There are 8 films with (11-20) faces to choose from. We want one whose ionisation energy is 6.3 eV, to within 0.1 eV. The ionisation energy is calculated for each candidate in turn, with GPAW 26.7.0 at the PBEsol level. The table below shows the band gap for each candidate. These values come from earlier calculations.

| candidate | crystal structure | film | band gap (eV) |
|---|---|---|---|
| CdHgS2(11-20) | P3m1 | 6.2 Å | 1.67 |
| GaInBiAs(11-20) | R3m | 4.4 Å | 1.05 |
| InBP2(11-20) | R3m | 7.3 Å | 0.54 |
| MgHgSe2(11-20) | R3m | 4.3 Å | 1.97 |
| MnZnSe2(11-20) | P3m1 | 4.0 Å | 0.90 |
| ZnS(11-20) | wurtzite | 7.6 Å | 2.72 |
| CdPbSeS(11-20) | R3m | 6.3 Å | 1.58 |
| Hg2TeSe(11-20) | R3m | 11.2 Å | 0.35 |

In earlier results for films with (11-20) faces, candidates whose band gap is larger mostly have an ionisation energy that is higher. We rely on this when choosing.

The first candidate is MnZnSe2(11-20). Its ionisation energy comes out as 5.2 eV.

This is too low. So we pick a crystal with a larger band gap: MgHgSe2(11-20), at 1.97 eV. It gives 5.9 eV.

A straight line through the last two results puts the target at a band gap of about 2.58 eV. Of the remaining candidates, ZnS(11-20) comes nearest (2.72 eV). It gives 6.2 eV.

This crystal meets the target of 6.3 eV within the tolerance. We stop here, after three runs.